Which biaxial strain in the (001) plane brings TiMo (Cmmm) to the desired strain normal to the plane

The question was at which biaxial strain in the (001) plane the strain normal to the plane of TiMo (Cmmm) comes to 1.891 %, within 0.200 %. I answered it by calculations with LDA in VASP 6.6.1. Please keep in mind that the runs are restricted to -1.5, -0.75, +0.75 and +1.5 %.

A first run at +1.5 % gave a value of -1.625 %. With the result too low, I relied on the fact that a crystal that is stretched in a plane usually gets thinner across it. That points towards -0.75 %, which gave 0.859 %. A linear estimate based on the last two runs gives about -1.68 %, so I took the nearest available setting, -1.5 %. It gave 1.792 %. As this is within the tolerance, no further runs were needed. The search took three runs in total.

Below is a table of all the runs mentioned, kept in their original order.

```
strain (%)  normal strain (%)
1.5                    -1.625
-0.75                   0.859
-1.5                    1.792
```